A crystal with a given substitution energy among point defects in crystals that contain carbon

We search 11 point defects in crystals that contain carbon for a substitution energy of 1.64 eV, allowing 0.20 eV. One candidate at a time is calculated with PBEsol in VASP 6.6.1.

Previous calculations supply the change in volume per atom for all candidates. They are collected in the following table.

```json
[
  {"candidate": "Hf2HC", "crystal structure": "R-3m", "defect": "O-doped, cell of 28 atoms", "change in volume (%)": -1.029},
  {"candidate": "TaNbC2", "crystal structure": "R-3m", "defect": "O-doped, cell of 28 atoms", "change in volume (%)": 0.302},
  {"candidate": "Si4SnC5", "crystal structure": "R3m", "defect": "B-doped, cell of 30 atoms", "change in volume (%)": 1.226},
  {"candidate": "TiTa3C4", "crystal structure": "P4/mmm", "defect": "Zr-doped, cell of 32 atoms", "change in volume (%)": 1.366},
  {"candidate": "Zr4CN3", "crystal structure": "P2/m", "defect": "Se-doped, cell of 32 atoms", "change in volume (%)": 4.243},
  {"candidate": "Si3GeC4", "crystal structure": "P3m1", "defect": "N-doped, cell of 32 atoms", "change in volume (%)": -0.463},
  {"candidate": "Hf3CN2", "crystal structure": "P-3m1", "defect": "P-doped, cell of 24 atoms", "change in volume (%)": 3.542},
  {"candidate": "HfTa2C3", "crystal structure": "I4/mmm", "defect": "Zr-doped, cell of 30 atoms", "change in volume (%)": 0.280},
  {"candidate": "SiSn5C6", "crystal structure": "P31m", "defect": "B-doped, cell of 36 atoms", "change in volume (%)": 0.762},
  {"candidate": "Nb2C", "crystal structure": "Pnma", "defect": "N-doped, cell of 24 atoms", "change in volume (%)": -0.507},
  {"candidate": "Nb2PC", "crystal structure": "P6_3/mmc", "defect": "B-doped, cell of 32 atoms", "change in volume (%)": 0.416}
]
```

Earlier results hold a useful trend for point defects in crystals that contain carbon. Their substitution energies mostly rise with their changes in volume per atom, so a larger change in volume per atom points to a higher substitution energy, and this guides the choice. First comes B-doped SiSn5C6, whose substitution energy is 0.53 eV. This is too low, so the next candidate has a larger change in volume per atom: Zr-doped TiTa3C4, at 1.366 %. It gives 0.27 eV. The step to Zr-doped TiTa3C4 went the wrong way, contrary to the rule of thumb. The change in volume per atom is only part of the picture. With the value too low, the next candidate is P-doped Hf3CN2, with a larger change in volume per atom (3.542 %). It yields 1.77 eV. This is the crystal sought. It was found after three runs.